This section identifies which of 10 crystals that contain manganese has a maximum atomic spin moment of 2.53 μB, within 0.03 μB. The maximum atomic spin moment is calculated for one candidate at a time with PBEsol in GPAW 26.7.0.

The table below lists the volume per atom of each candidate, taken from earlier calculations.

\begin{tabular}{lr}
\hline
candidate & volume per atom (Å³) \\
\hline
Mn2CoSi (F-43m) & 10.78 \\
MnCdSb2 (P4/nmm) & 22.20 \\
ScZrVMn (Pmmm) & 16.89 \\
Mn3Al5CdCu3 (P4mm) & 13.27 \\
MnZn2Au (P4/mmm) & 14.13 \\
Mn2SeS (C2/m) & 17.20 \\
Sr2MnSnO6 (I4/m) & 12.03 \\
MnCu2Sn (Cmcm) & 14.22 \\
MnAlCoNi (P4mm) & 11.59 \\
Mn2Fe3Co3 (Pmmm) & 10.99 \\
\hline
\end{tabular}

Earlier calculations on crystals that contain manganese indicate that volume per atom and maximum atomic spin moment mostly rise together: a larger volume per atom usually accompanies a larger maximum atomic spin moment. The candidates are chosen accordingly.

The initial calculation, for Mn2CoSi, yields 2.44 μB.

Since the result is too low, MnAlCoNi is chosen next for its larger volume per atom (11.59 Å³). Its calculation yields 3.03 μB.

Following a straight line through the two most recent results leads to a volume per atom near 10.90 Å³. The next candidate is therefore Mn2Fe3Co3, at 10.99 Å³, giving 2.54 μB.

This crystal is therefore the one sought, and the search ends.